The question is at which biaxial strain in the (001) plane the mean nearest-neighbour distance of NiCu2SnS4 (I-4) reaches 2.230 Å, within 0.001 Å. We answer it with PBEsol calculations in VASP 6.6.1. Any run has to use one of -2.25, -1.5, -0.75 and 0 %. Settings in between are not available.

Starting from 0 %, we obtain 2.237 Å.

So far the result is too high. The physics helps here: stretching a crystal usually moves its atoms apart. Following that, we run -1.5 % and obtain 2.230 Å. That is inside the tolerance. No further runs are needed.